**Selecting from crystals that contain hydrogen by electron–phonon coupling constant**

This section searches 12 crystals that contain hydrogen for an electron–phonon coupling constant of 0.27, with a tolerance of 0.01. We compute the electron–phonon coupling constant of one candidate after another with PBEsol in the unnamed code.

Previous calculations provide the Drude plasma energy of all candidates, and the following table summarizes them.

| candidate | structure | Drude plasma energy (eV) |
|---|---|---|
| LuH2 | fluorite | 5.134 |
| NbH2 | fluorite | 6.039 |
| ZrH | P4_2/mmc | 4.127 |
| ZrH2 | I4/mmm | 3.732 |
| NiH | rock salt | 5.796 |
| VH2 | fluorite | 5.177 |
| HfH2 | I4/mmm | 4.049 |
| TiH2 | I4/mmm | 3.181 |
| LaH2 | fluorite | 3.932 |
| ScH2 | fluorite | 4.792 |
| Na2PdH2 | I4/mmm | 2.507 |
| Li2PdH2 | I4/mmm | 3.386 |

Among crystals that contain hydrogen, a higher Drude plasma energy mostly goes with a larger electron–phonon coupling constant, as earlier results show. The search uses this relation to choose its candidates.

The search starts with NbH2. Its electron–phonon coupling constant is 0.39. Since the result exceeds the target, the next candidate has a lower Drude plasma energy. We take ScH2 (4.792 eV) and find 0.25. The last two results, joined by a straight line, point to a Drude plasma energy of about 4.970 eV. Of the candidates left, LuH2 (5.134 eV) comes closest, and its calculation returns 0.27. The search ends with LuH2, whose value of 0.27 matches the target.